# Cu3AsSe3S (R3m): the pressure that gives a chosen lattice parameter c

The lattice parameter c of Cu3AsSe3S (R3m) should reach 9.34 Å within 0.01 Å. The pressure is varied to find the point. Method: r2SCAN, program: the unnamed code. Calculations can be done for 0, 1, 2 and 4 GPa and for no other settings.

The first run is at 1 GPa. It gives 9.39 Å. Current value: too high. Since pressure usually shortens the lattice parameters, the search moves toward 4 GPa. The run at 4 GPa gives 9.24 Å. A straight line through the last two runs reaches the target at about 2.0 GPa. The nearest available setting is 2 GPa. It gives 9.34 Å. This lies within the tolerance. The search ends.